## Finding a crystal with a chosen band gap among crystals of two elements

Which of these 8 crystals of two elements has a band gap of 3.4 eV, within 0.1 eV? We calculate the band gap with PBE+D3(BJ) in Quantum ESPRESSO, one candidate at a time. Before these calculations, the structures had been relaxed with PBEsol, which is not the method used for the values here.

We do know one thing in advance: the mean atomic mass of each candidate, listed below.

| candidate | structure | mean atomic mass (u) |
|---|---|---|
| AlP | zinc blende | 29.0 |
| ZnCu | CsCl type | 64.5 |
| LiAu2 | Cmmm | 133.6 |
| InP | zinc blende | 72.9 |
| GaP | zinc blende | 50.3 |
| BP | zinc blende | 20.9 |
| AgCl | rock salt | 71.7 |
| AlN | zinc blende | 20.5 |

We can use what is known about crystals of two elements. In earlier results, those with a higher mean atomic mass mostly had a smaller band gap, and we choose the next candidate accordingly.

We start with InP. Its band gap is 0.6 eV. The result is below the target, so the next candidate should have a lower mean atomic mass. We take AlN, whose mean atomic mass is 20.5 u, and get 3.3 eV. This result agrees with 3.4 eV within the tolerance, and the search ends with this crystal after two runs.